Goal: among 12 crystals of space group P4/mmm, find one with an elastic constant C13 of 48 GPa, within 5 GPa. Elastic constant C13 is calculated one candidate at a time with SevenNet-l3i5 in SevenNet 0.13.0.

Volume per atom of the candidates, from earlier calculations:

| candidate | volume per atom (Å³) |
|---|---|
| Mg4GeSn | 24.2 |
| Ba2TiWO6 | 13.9 |
| CrAl5CuW | 14.3 |
| ZrGe2SnO6 | 13.6 |
| BaTaAsO2 | 17.9 |
| MnFeNi6 | 11.1 |
| Pb2TeS | 31.5 |
| Na2TaNbO6 | 12.8 |
| Ba3MgP2O | 32.7 |
| CaHf2SnO6 | 14.0 |
| Zr4CuHg | 21.2 |
| Fe6CoPt | 12.1 |

Among crystals of space group P4/mmm, earlier results link a larger volume per atom to a lower elastic constant C13 in most cases. The search uses this to pick the next candidate. The first crystal calculated is MnFeNi6, with an elastic constant C13 of 146 GPa. This is too high, so a crystal with a larger volume per atom comes next: Mg4GeSn, whose volume per atom is 24.2 Å³. It gives 37 GPa. Straight-line estimate for volume per atom: 22.9 Å³. Of the remaining crystals, Zr4CuHg (21.2 Å³) comes closest. Result 92 GPa. After three runs, the search stops here. The trend in the results and the search rule place the wanted volume per atom between 21.2 Å³ and 24.2 Å³, and no untried crystal has a value there. The nearest was Mg4GeSn's, at 37 GPa.